This section describes how I searched for the pressure at which the minimum direct gap of Si5Ge (P3m1) equals 1.481 eV within 0.005 eV, with calculations at the PBE level in FLEUR MaX-R8.1. I took the geometries from a prior relaxation with PBEsol. Only 0, 1, 2 and 3 GPa can be used as settings.

I started at 0 GPa, which gives 1.409 eV. The value from the first run, taken at an end of the range, was too low. The settings left to try all lie on the same side of it. Of these, 1 GPa is next, with a result of 1.446 eV. Drawing a straight line through the two most recent results puts the target at roughly 1.9 GPa. The nearest setting I can use is 2 GPa. It gives 1.482 eV. This falls within the tolerance, which ends the search after three runs.